Of 15 crystals of space group R-3m, one with a mean nearest-neighbour distance of 2.544 Å, within 0.030 Å, is sought. Each candidate is calculated in turn with r2SCAN in VASP 6.6.1. The mean atomic mass of each candidate is already known:

\begin{tabular}{lr}
\hline
candidate & mean atomic mass (u) \\
\hline
Ca2TeS & 60 \\
Cu4Ru & 71 \\
Mo3Sb2 & 106 \\
CdHgO2 & 86 \\
TaMo & 138 \\
MgTe2 & 93 \\
LiBiO2 & 62 \\
B13N2 & 11 \\
Zn2BiBr & 105 \\
Zr3Nb2N5 & 53 \\
Ba2N & 96 \\
CuW & 124 \\
TiNbAl3Co3 & 50 \\
LaSiO & 61 \\
Zr3HfS8 & 59 \\
\hline
\end{tabular}

The choice is guided by earlier results for crystals of space group R-3m, in which those with a higher mean atomic mass mostly also have a larger mean nearest-neighbour distance.

For TaMo, the first candidate, the mean nearest-neighbour distance is 2.758 Å.

Too high. Next candidate, lower in mean atomic mass: CuW (124 u), with 2.687 Å.

The linear estimate for the mean atomic mass is about 96 u, and of the remaining candidates Ba2N comes nearest, with 96 u. It gives 2.753 Å.

Result for Ba2N: further from the target, against expectation from mean atomic mass. The search continues nonetheless. Since the last result is too high, the next candidate has a lower mean atomic mass: Cu4Ru, at 71 u, giving 2.535 Å.

This meets the target of 2.544 Å, so the search ends with this crystal.